**Matching a wanted effective electron mass within crystals that contain bismuth**

Which of 9 crystals that contain bismuth has an effective electron mass of 0.47 mₑ, within 0.03 mₑ? Candidates are calculated one at a time, using PBEsol in VASP.

The table lists the minimum direct gap for each candidate. The values come from earlier calculations.

```
candidate           minimum direct gap (eV)
K4Ag2BiAs (Amm2)                      1.161
Ge2BiSbS5 (Cm)                        0.277
KTiBiO4 (P4/nmm)                      2.528
TaNbBi2O8 (Pm)                        2.523
NaBiF6 (Fm-3m)                        2.898
Li7BiO6 (R3)                          2.264
Rb2KBiF6 (Fm-3m)                      4.749
Cs2LiBiBr6 (Fm-3m)                    3.240
Ba2TaBiO6 (R-3)                       2.479
```

Earlier results cover crystals that contain bismuth. In these, the effective electron mass is mostly larger where the minimum direct gap is larger. The search uses this as a guide.

The search starts with Ge2BiSbS5. The result is 0.15 mₑ.

Too low. K4Ag2BiAs, with a larger minimum direct gap of 1.161 eV, comes next. It yields 0.23 mₑ.

The result falls short of the target. So the search moves to a larger minimum direct gap, picking Ba2TaBiO6 (2.479 eV). The result is 0.48 mₑ.

This is the crystal sought. The search ends after three runs.